Determination of the biaxial strain in its plane at which SnSeS (single layer) attains a target minimum direct gap

The question addressed was at which biaxial strain in its plane the minimum direct gap of SnSeS (single layer) attains 0.874 eV, within 0.007 eV. It was answered by LDA calculations performed with VASP 6.6.1. No runs can be carried out except at 0, +0.75, +1.5 and +3 %.

The search was started at +1.5 %. The result was 0.950 eV. The first value lies above the target. To establish which way to proceed, a second run was carried out at +3 %. The result was 1.011 eV. The last two results, joined by a straight line, place the target at about −0.37 %. At 0 %, the nearest setting available, 0.879 eV was obtained. The target of 0.874 eV is thus met within the tolerance, and the search is ended after three runs.